### Finding the pressure that gives Hg2BrN (R3m) the wanted lattice parameter a

The question for Hg2BrN (R3m) is at which pressure its lattice parameter a reaches 3.854 Å, within 0.008 Å. I am answering it with PBE+D3(BJ) calculations in the unnamed plane-wave code. For this question I am limited to the settings 0, 2, 4 and 8 GPa, and I cannot place runs between them.

My first calculation was at 0 GPa. The result is 3.900 Å.

The value so far was too high. Since pressure usually shortens the lattice parameters, I moved to 2 GPa, on the side this points to, and obtained 3.852 Å.

Since this is within the tolerance, no further runs were needed.

The runs, interpolated, give about 1.92 GPa as the setting for exactly 3.854 Å.